We want the share of Ge replaced by Si at which Ge3N4 (Fd-3m) has a density of 6.1 g/cm³, give or take 0.2 g/cm³. To find it we run PET-MAD-S 1.6 calculations with UPET. We're limited here, because the only settings available for a run are 0, 33.3, 50, 83.3 and 100 %.

First we try 33.3 %. That gives 5.8 g/cm³.
That is too low, and from a single run we can't tell which way to move, so the second run goes at 0 %. It gives 6.6 g/cm³.
Neither neighbouring setting does the job. The result for 0 % and the one for 33.3 % bracket the target of 6.1 g/cm³, but both are outside the tolerance, so the search stops without a match. The nearer one is 33.3 %, at 5.8 g/cm³, and interpolating linearly between them puts the target at about 21 %.